This search concerns BaPb2C2O6F2 (R-3m). We want its minimum direct gap to come to 5.278 eV, within 0.004 eV, by choosing the biaxial strain in the (10-10) plane. Each setting is calculated with HSE06@PBE in GPAW. The crystal structures were relaxed beforehand with rev-vdW-DF2. Settings in between cannot be run. The allowed settings are -2.25, -1.5, -0.75 and 0 %.

The first run is at 0 %. It gives 5.335 eV. The first run sits at one end of the available settings. Its value is too high. Settings on one side remain to be tried. Next comes -1.5 %, with a result of 5.275 eV. The result agrees with 5.278 eV within the tolerance. The search ends after two runs. By interpolation between the runs, the value 5.278 eV lies at about -1.425 %.